## Finding the thickness of a film with (010) faces at which WMo2C3 (Cm) reached a chosen density of states near the Fermi level

For WMo2C3 (Cm), we looked for the thickness of a film with (010) faces at which the density of states near the Fermi level was 0.45 states/eV per atom, give or take 0.01 states/eV per atom. We ran PBEsol in GPAW at one setting after another. We restricted ourselves to 4.3, 5.8, 7.2 and 8.7 Å, because no calculations could be carried out at any other setting.

We started at 8.7 Å and got 0.42 states/eV per atom. We had started at one end of the range, and the result there was already too low. Because no setting lay further out on that side, the search could only continue in the other direction. The next run used 5.8 Å and returned 0.52 states/eV per atom. With the target between the results at 5.8 Å and 8.7 Å, we chose 7.2 Å as the next setting. It gave 0.45 states/eV per atom. That was close enough, and the search ended here.